# A search among crystals that contain niobium for a given Debye temperature

A search was undertaken among 8 crystals that contain niobium for a Debye temperature of 287 K, within 7 K. Candidates are treated individually, with PET-OMAD-S in UPET 0.3.1.

Earlier calculations provide the mean nearest-neighbour distance for every candidate, as set out in the following table.

```
candidate	structure	mean nearest-neighbour distance (Å)
LaYNb2O8	C2	1.966
NbVFe2Sb2	P-4m2	2.513
TaNbMoP3	P-6	2.481
Ta5NbC3N3	Amm2	2.102
Hf3NbN4	C2/m	2.211
TaNbC2	Pmm2	2.251
ZrNb2B6	R-3m	2.009
TaNbMo2	P4/mmm	2.764
```

Among crystals that contain niobium, earlier results indicate that a larger mean nearest-neighbour distance mostly goes with a lower Debye temperature. The selection of candidates is guided accordingly.

The search started from ZrNb2B6, for which the calculated Debye temperature is 839 K. The last result is too high, so a crystal with a larger mean nearest-neighbour distance was taken next: TaNbMo2, with a mean nearest-neighbour distance of 2.764 Å. It gave 285 K. This crystal meets the requirement, and the search is accordingly closed.